## Search over biaxial strain in the (0001) plane for a chosen volume per atom of NiBr2 (R-3m)

The target was a volume per atom of 22.352 Å³ for NiBr2 (R-3m), within 0.030 Å³, reached by varying the biaxial strain in the (0001) plane. The calculations used CHGNet 0.3.0+D3(BJ) in the chgnet package. Runs were possible only at 0, +0.8, +1.6 and +2.4 %.

Run 1 was made at 0 % and gave 21.937 Å³.
It is known that stretching a crystal usually gives it more volume. Because the current value was too low, +1.6 % was chosen next. It gave 22.367 Å³.
The tolerance was met at this point, and the search for 22.352 Å³ was complete.